At which pressure does the change in volume per atom of AlInSbP (Pmm2) come to -1.46 %, within 0.10 %? Calculations with PBEsol in VASP 6.6.1 are used to answer this. The available settings were limited to 0.5, 1, 1.5 and 2 GPa.

Starting at 1.5 GPa, the calculation gives -2.12 %.

A second run at 2 GPa is needed, because the value is too low and one point alone does not show the direction. It gives -2.78 %.

Drawing a straight line through the last two results puts the target at about 1.00 GPa. Of the available settings, 1 GPa is nearest, and it gives -1.44 %.

With this value inside the tolerance, the search stops after three runs.

In the table below, the runs described so far are listed in the order in which they were carried out.

\begin{tabular}{lr}
\hline
pressure (GPa) & change in volume (\%) \\
\hline
1.5 & -2.12 \\
2 & -2.78 \\
1 & -1.44 \\
\hline
\end{tabular}